## A crystal with the target maximum zone-centre phonon frequency without LO shift among crystals of space group Imm2

Which of these 15 crystals of space group Imm2 has a maximum zone-centre phonon frequency without LO shift of 460 cm⁻¹, within 10 cm⁻¹? I answered this with PBEsol calculations in VASP 6.6.1, one candidate after another. I list the mean nearest-neighbour distance of each candidate here, as known from earlier calculations.

```
candidate    mean nearest-neighbour distance (Å)
Zn2CdHg2Te5                                2.727
GaIn2SbN2                                  2.148
Cd3TeSeS                                   2.625
Si7GeSn2                                   2.421
Zn2HgSe2S                                  2.429
ZnHg2Te2S                                  2.608
TaNbAs2                                    2.599
MgCdHgTe3                                  2.800
Al2GaAsP2                                  2.385
GaIn2As3                                   2.516
Al4GaP5                                    2.365
AlIn2SbP2                                  2.528
AlIn2P2N                                   2.272
ZnHg2Te2Se                                 2.657
VMoN2                                      2.100
```

For crystals of space group Imm2, earlier results suggest that the maximum zone-centre phonon frequency without LO shift is mostly lower when the mean nearest-neighbour distance is larger. I pick the next candidate with this in mind.

The first run, on AlIn2SbP2, gives 367 cm⁻¹. To bring the value up I go to a smaller mean nearest-neighbour distance: Si7GeSn2 at 2.421 Å gives 467 cm⁻¹. So this is the one, found after two runs.